The elastic constant C44 across crystals of space group R3m that contain carbon and the search for a chosen value

Calculations with PET-MAD-S 1.6 in UPET 0.3.1 are used to search 9 crystals of space group R3m that contain carbon for one whose elastic constant C44 comes to 88.88 GPa, allowing a deviation of 7.00 GPa, with one candidate calculated at a time. For each of the candidates, the formation energy is known from previous calculations, as summarised in the table that follows.

| candidate | formation energy (eV/atom) |
|---|---|
| Zr3HfCN3 | -1.7744 |
| Ge2Sn3PbC2 | 0.7363 |
| HfTa2NbC4 | -0.8400 |
| In2CS | 0.0871 |
| HfTaSiC | -0.6796 |
| HfTi3CN3 | -1.7571 |
| TiWCN | -0.7699 |
| AlInTeC | 0.1097 |
| ZrNb4C2N3 | -1.1145 |

Earlier results for crystals of space group R3m that contain carbon show that those with a higher formation energy mostly have a lower elastic constant C44, and this trend guides the choice of candidates.

1. The search begins with Zr3HfCN3, whose elastic constant C44 comes out as 167.58 GPa.
2. With the value too high, the next choice is ZrNb4C2N3, which has a higher formation energy of -1.1145 eV/atom and gives 156.92 GPa.
3. Because the value exceeds the target, HfTaSiC is tried next, since its formation energy of -0.6796 eV/atom is higher. It returns 91.19 GPa.

This crystal thus meets the target of 88.88 GPa, which concludes the search.